**Selecting among crystals that contain zinc by formation energy**

Which of 12 crystals that contain zinc has a formation energy of -1.69 eV/atom, within 0.06 eV/atom? The formation energy is calculated with SevenNet-l3i5 in SevenNet, one candidate at a time.

Before the search, the mean nearest-neighbour distance of each candidate is known from previous calculations, as listed below.

```
candidate    structure  mean nearest-neighbour distance (Å)
ZnCdHgSe3         Imm2                                 2.60
ZnCu2GeTe4         I-4                                 2.60
ZnGa4CdO8        F-43m                                 2.03
ZnCr4GeC2        P-6m2                                 2.14
ZnSnAs2            R3m                                 2.54
Zn3CdTe2SeS       Amm2                                 2.53
MgZnGeO4          Imma                                 1.89
Mg2Zn3TeSe4        R3m                                 2.54
ZnIn2PbO6        P-6m2                                 2.09
MgZn3O4          Pm-3m                                 2.16
Mg14ZnSb         P-6m2                                 3.11
ZnGe2O5           Cmcm                                 1.88
```

For crystals that contain zinc, earlier results link mean nearest-neighbour distance and formation energy: where the mean nearest-neighbour distance is larger, the formation energy is mostly higher. This trend guides the choice.

For the first candidate, ZnCdHgSe3, the result is -0.50 eV/atom. The result is too high. With a smaller mean nearest-neighbour distance of 2.03 Å, ZnGa4CdO8 is next and gives -1.69 eV/atom. ZnGa4CdO8 reaches the target, at -1.69 eV/atom, after two runs in total.